The task: find the strain along [111] under uniaxial stress that gives ZnO (zinc blende) a transverse speed of sound of 2.549 km/s, within 0.004 km/s. We use PBEsol in Quantum ESPRESSO 7.5. The available runs use -4.5, -3, -1.5 and 0 %, and nothing lies in between.

We start at 0 % and obtain 2.603 km/s. The search starts at the end of the available range, but the value there is too high. As a result, every remaining candidate lies on one side, and -3 % comes next. It yields 2.546 km/s. This meets the target of 2.549 km/s within the tolerance, after two runs in total. The runs suggest, by interpolation, that exactly 2.549 km/s lies at about -2.84 %.